Which strain along [11-20] under uniaxial stress gives WMo3Se2S6 (P-6m2) the desired volume per atom

The goal is a volume per atom of 17.980 Å³ for WMo3Se2S6 (P-6m2), within 0.020 Å³. We vary the strain along [11-20] under uniaxial stress and calculate with PBE+D3(BJ) in GPAW. Calculations are available only at 0, +0.75, +1.5 and +2.25 %.

The search begins at +1.5 %, with a result of 18.031 Å³. The value so far is too high. Since stretching a crystal usually gives it more volume, the next run uses 0 %. It gives 17.861 Å³.

A linear estimate from the last two runs gives about +1.05 %. We run at +0.75 %, the closest setting, and obtain 17.946 Å³. Results for +0.75 % and +1.5 % enclose the target of 17.980 Å³. These settings are neighbours, and both miss the tolerance. The best result is 17.946 Å³, for +0.75 %. Interpolating linearly gives an estimate of about +1.05 %.